At which pressure does the lattice parameter c of CoCuAu2 (C2/m) reach 4.7989 Å, within 0.0050 Å? Calculations with EAM in LAMMPS should answer this. The available settings are 0, 3, 6 and 12 GPa, and no others.

Run one is at 6 GPa and yields 4.7415 Å. So far the result is too low. We know that pressure usually shortens the lattice parameters. That points to 0 GPa, which gives 4.7970 Å. Close enough to the target of 4.7989 Å. The search ends after two runs.